### On the dependence of the mean nearest-neighbour distance of Rb3Bi (Fm-3m) on share of Rb replaced by K

For Rb3Bi (Fm-3m), we seek the share of Rb replaced by K that brings the mean nearest-neighbour distance to 3.919 Å, allowing a deviation of 0.009 Å. The values come from GPAW 26.7.0 calculations with PBE+D3. Calculations are available at 0, 33.3, 66.7 and 100 % and at no other settings.

Starting at 33.3 % gives a value of 3.846 Å. The value falls short of the target, but one run alone does not reveal which way the setting should change. A second run at 66.7 % gives 3.772 Å. Fitting a straight line to the last two runs gives an estimate of about 0 % for the target. With 0 % as the nearest available setting, the result is 3.916 Å. That is close enough to the target of 3.919 Å, so no further run is needed.

For reference, the table below lists every run in the sequence in which it was made.

| share replaced (%) | mean nearest-neighbour distance (Å) |
|---|---|
| 33.3 | 3.846 |
| 66.7 | 3.772 |
| 0 | 3.916 |